## Crystals that contain indium screened for a target band gap

The aim is to identify, among 9 crystals that contain indium, one with a band gap of 0.7 eV (within 0.1 eV), calculating candidates one after another with rev-vdW-DF2 in VASP 6.6.1. Prior to computing the properties, each structure was relaxed with PBE. For each candidate, the known mean atomic mass is given in the following table.

```
candidate	structure	mean atomic mass (u)
ScGa3In2N6	Cm	47
YSc2Al2InN6	C2	36
ScAl3In2N6	Cm	37
ScGaInSb3	I4mm	99
AlInB2Sb4	P-4m2	81
GaIn3O6	R-3	51
ScAlInN3	Imm2	38
Y2Sc3InN6	Cm	43
AlIn2AsP2	P3m1	66
```

Since, for crystals that contain indium, a higher mean atomic mass has mostly been found together with a smaller band gap, this trend served as a guide for the choice. First in line is AlInB2Sb4, yielding 0.0 eV. Below target. Next is GaIn3O6, chosen for its lower mean atomic mass (51 u), with the result 1.1 eV. A linear estimate from the last two results places the target near a mean atomic mass of 62 u, so AlIn2AsP2, at 66 u the closest among those left, is calculated next. It yields 0.7 eV. This matches 0.7 eV within the tolerance, and the search ends with this crystal.